At which strain along [11-20] under uniaxial stress does the mean nearest-neighbour distance of CoPtO2 (R-3m) come to 1.916 Å, within 0.001 Å? Calculations with r2SCAN, performed in VASP, are used to answer this. Only the following settings can be evaluated: -4.5, -3, -1.5 and 0 %.

The starting point is 0 %. The result there is 1.924 Å. The value so far is too high. Since stretching a crystal usually moves its atoms apart, the next run uses -1.5 %, which gives 1.919 Å.

From a straight line through the previous two points, the target should be reached at roughly -2.4 %. The next run, at -3 %, gives 1.915 Å. This meets the tolerance, and the search is complete after three runs.